Out of 10 films with (11-20) faces, I looked for one with an ionisation energy of 5.067 eV, within 0.050 eV. Each candidate was calculated in turn using PBEsol in SIESTA.

The following table shows the band gap of each candidate, which was obtained in earlier calculations.

| candidate | crystal structure | film | band gap (eV) |
|---|---|---|---|
| Zn4Se3S(11-20) | R3m | 9.8 Å | 2.25 |
| Al2BiAs(11-20) | R3m | 8.5 Å | 0.64 |
| InAlSb2(11-20) | R3m | 11.1 Å | 0.59 |
| SiGeSn2(11-20) | R3m | 6.4 Å, H-capped | 1.09 |
| GePb4Te4Se(11-20) | R3m | 6.6 Å | 0.54 |
| Al4SbAs2P(11-20) | R3m | 8.1 Å | 0.85 |
| LiNbO3(11-20) | R3c | 5.1 Å | 3.49 |
| Al5Sb3P2(11-20) | – | 11 Å, P at the surface | 1.32 |
| In2CS(11-20) | P3m1 | 7.6 Å | 0.58 |
| GaBN2(11-20) | R3m | 7.2 Å | 1.74 |

For films with (11-20) faces, earlier results suggest that a larger band gap usually goes with a higher ionisation energy. This trend helped to decide which candidate to try next.

For the first candidate, SiGeSn2(11-20), the ionisation energy is 4.679 eV.

The value is below the target, so the next candidate has a larger band gap. This is GaBN2(11-20) (1.74 eV), which gives 5.096 eV.

GaBN2(11-20) comes out at 5.096 eV, which meets the target of 5.067 eV, so two runs were enough.